Which of 9 films with (10-10) faces that contain selenium has a density of states near the Fermi level of 0.312 states/eV per atom, to within 0.030 states/eV per atom? The density of states near the Fermi level is calculated with PBEsol in GPAW, one candidate at a time. Each candidate has a known mean nearest-neighbour distance from earlier calculations. They are as follows.

```
candidate        crystal structure                     film  mean nearest-neighbour distance (Å)
MnZnSe2(10-10)               P-3m1                    9.8 Å                                2.604
FeSe(10-10)              NiAs type                   12.9 Å                                2.449
Fe3Se2S(10-10)                   –   10 Å, S at the surface                                2.407
Pt2Te3Se(10-10)                  –  14 Å, Se at the surface                                2.615
Fe3TeSe2(10-10)                  –  10 Å, Te at the surface                                2.473
V3P2Se(10-10)                    –   8 Å, Se at the surface                                2.339
VCrSe2(10-10)                P-3m1                    6.3 Å                                2.456
Au3SeS2(10-10)                   –  10 Å, Se at the surface                                2.395
Ni3Te2Se(10-10)                  –  10 Å, Se at the surface                                2.534
```

For films with (10-10) faces that contain selenium, earlier results link a larger mean nearest-neighbour distance with a lower density of states near the Fermi level in most cases. That trend steers the choice of candidate.

The search starts with VCrSe2(10-10), whose density of states near the Fermi level comes out at 0.854 states/eV per atom. Too high. The next candidate should have a larger mean nearest-neighbour distance, so MnZnSe2(10-10) (2.604 Å) is tried. It gives 0.303 states/eV per atom. This crystal is the one sought. The search is complete after two runs.